### Picking a crystal by its mean nearest-neighbour distance among crystals that contain tin

We are looking among 10 crystals that contain tin for one with a mean nearest-neighbour distance of 1.728 Å, give or take 0.030 Å. Each candidate is calculated separately with PBE in GPAW. Here is the mean atomic mass of every candidate, which we know beforehand.

```
candidate         mean atomic mass (u)
NaSn2As2 (R-3m)                     82
VSnH (P-6m2)                        57
YRu3SiSn (P-6m2)                    90
Si7Sn (Pm)                          39
Sn4Sb3As (Pm-3m)                   114
CdSnS2 (P4/mmm)                     74
Ni3Sn4 (C2/m)                       93
Ni3Cu3Sn2 (R-3m)                    76
SiGe2SnO8 (P1)                      35
SrSnO3 (Pnma)                       51
```

The choice follows a trend seen for crystals that contain tin. Earlier results show that a higher mean atomic mass mostly comes with a larger mean nearest-neighbour distance. Starting with Si7Sn, we get 2.393 Å. Since that is too high, we choose SiGe2SnO8, with a lower mean atomic mass of 35 u, and obtain 1.739 Å. That matches the target 1.728 Å within the tolerance, so this is the crystal we wanted.